The aim is to find the pressure at which the density of Ga2SbN (P3m1) reaches 6.936 g/cm³, within 0.070 g/cm³. Calculations with LDA in CP2K are used to answer this. Because the runs were restricted to 0, 5, 10 and 15 GPa, intermediate settings are not considered here.

Starting at 0 GPa, the calculation returns 6.188 g/cm³. It is known that pressure raises the density. With the current value too low, the search therefore continues at 10 GPa, where the result is 7.064 g/cm³. As the target lies between the results for 0 GPa and 10 GPa, the next setting chosen is 5 GPa, with a result of 6.728 g/cm³. The target 6.936 g/cm³ falls between the results for 5 GPa and 10 GPa, which are adjacent settings. Both miss the tolerance. Closest: 10 GPa, at 7.064 g/cm³. A straight line between the two results crosses the target near 8.1 GPa.